The task in this entry is to find the biaxial strain in the (11-20) plane at which the volume per atom of GaN (wurtzite) comes to 11.140 Å³, with a tolerance of 0.040 Å³. I use PBEsol in Quantum ESPRESSO 7.5. Only the settings -1.5, 0, +1.5 and +3 % are open to calculation.

At 0 % the result is 11.373 Å³. With the value too high at this point, I use the fact that stretching a crystal usually gives it more volume. Accordingly I run -1.5 % next, which gives 11.149 Å³. The result falls inside the tolerance, and I stop the search at this point.